To locate the biaxial strain in the (0001) plane that brings the density of TlBiSe2 (R-3m) to 8.227 g/cm³ (tolerance 0.010 g/cm³), we carried out a series of PET-OMAD-S calculations with UPET 0.3.1. Calculations are available only at the following settings: -2.4, -1.2, 0, +1.2 and +2.4 %.

We began at 0 %, which yields 8.288 g/cm³. Because stretching a crystal usually lowers its density, a value that is too high indicates on which side the target lies. The next run was therefore made at +2.4 % and yielded 8.163 g/cm³. Drawing a straight line through the two most recent runs gives an estimate of about +1.2 %. The nearest setting available is +1.2 %, which yields 8.222 g/cm³. The tolerance is thus satisfied, and the search terminates after three runs.